Using RPBE in VASP, the biaxial strain in the (110) plane was adjusted from run to run to bring the minimum direct gap of SiC (zinc blende) to 4.449 eV, within 0.010 eV. The available settings are limited to -2.25, -1.5, -0.75 and 0 %.

The first run, at 0 %, gives 4.514 eV. The first run used a setting at one end of the available range, and its value was too high. Only settings on one side therefore remain, and the next is -1.5 %, which gives 4.355 eV. A straight line through the last two runs reaches the target at about -0.61 %. The nearest available setting is -0.75 %, which gives 4.442 eV. This meets the target within the tolerance, and the search finished after three runs.